### Finding the thickness of a film with (100) faces at which AlCu (C2/m) reaches a target density of states near the Fermi level

The task is set for AlCu (C2/m). At which thickness of a film with (100) faces does its density of states near the Fermi level come to 0.236 states/eV per atom, within 0.004 states/eV per atom? Calculations with r2SCAN in the unnamed code are used to answer this. Calculations can be carried out at 4, 8.9, 13.9 and 18.9 Å, and at no other settings.

The starting point is 4 Å. There, 0.421 states/eV per atom is found. Too high a value was returned by the first run. That run had been made at an extreme setting. For this reason the remaining candidates all lie on one side, and 8.9 Å is taken next. The result is 0.324 states/eV per atom. The direction was right, but the step was too short. The next run is made at 18.9 Å. The result is 0.227 states/eV per atom. Between 8.9 Å and 18.9 Å, the target is crossed. Next, 13.9 Å is chosen. The result is 0.236 states/eV per atom. This is within the tolerance, and the search ends.